This section seeks, among 9 crystals of space group P3m1 that contain sulfur, one whose minimum direct gap is 0.55 eV within 0.05 eV. Each candidate is calculated in turn with WC in GPAW. Relaxed structures were taken from a prior step with r2SCAN.

The mean atomic mass is already known for every candidate and is listed below.

\begin{tabular}{lr}
\hline
candidate & mean atomic mass (u) \\
\hline
ScCuS2 & 43.2 \\
Mg6TeSe3S2 & 47.9 \\
ScAgS2 & 54.2 \\
Mg3CdTeS3 & 51.1 \\
Zn6TeSe3S2 & 68.4 \\
Ge3TeSeS & 76.1 \\
ZnHgSeS & 94.3 \\
MgHg2S3 & 86.9 \\
Cd2SeS & 84.0 \\
\hline
\end{tabular}

Within crystals of space group P3m1 that contain sulfur, earlier results show that the minimum direct gap is mostly smaller where the mean atomic mass is higher. This tendency guides the selection.

A first calculation for ZnHgSeS yields 0.19 eV.

Too low a result points to a lower mean atomic mass, and MgHg2S3, at 86.9 u, is calculated next, yielding 0.24 eV.

Since the value is too low, a crystal with a lower mean atomic mass is chosen next. This is Ge3TeSeS, with 76.1 u, and it gives 0.63 eV.

A straight line through the last two results puts the target at a mean atomic mass of about 78.3 u. Of the candidates left, Cd2SeS comes nearest at 84.0 u, and it gives 0.58 eV.

With this result inside the tolerance, the search among crystals ends after four runs.